Which biaxial strain in the (11-20) plane gives the wanted volume per atom for Al3GaO6 (R3)

At which biaxial strain in the (11-20) plane does the volume per atom of Al3GaO6 (R3) equal 8.99 Å³, within 0.02 Å³? Calculations with PBEsol in VASP settle it. Only -1.5, -0.75, 0, +0.75 and +1.5 % can be used. Other settings are not available for runs.

First run: at +1.5 %, the value is 9.03 Å³. So far the result is too high. Since stretching a crystal usually gives it more volume, the search moves to 0 %. That run gives 8.84 Å³. The runs at 0 % and +1.5 % lie on either side of the target. The setting +0.75 % lies between them. There the value is 8.94 Å³. The target, 8.99 Å³, sits between two neighbouring settings. These are +0.75 % and +1.5 %. Each result is outside the tolerance. +1.5 % gives the nearer value, 9.03 Å³. Interpolating between them gives roughly +1.17 %.